# Finding the strain along [001] under uniaxial stress at which BaTi2PbO6 (Pmm2) reaches a wanted volume per atom

At which strain along [001] under uniaxial stress does the volume per atom of BaTi2PbO6 (Pmm2) reach 12.585 Å³, within 0.010 Å³? We answer this with PBEsol calculations in VASP. Runs can be performed at -2, -1, 0, +1 and +2 %, but not at any intermediate setting.

Our first run is at 0 % and gives 12.655 Å³.

The result so far is too high. Since stretching a crystal usually gives it more volume, we move to -1 %, which gives 12.581 Å³.

With 12.581 Å³ at -1 %, the target of 12.585 Å³ is reached. In all, two runs were needed.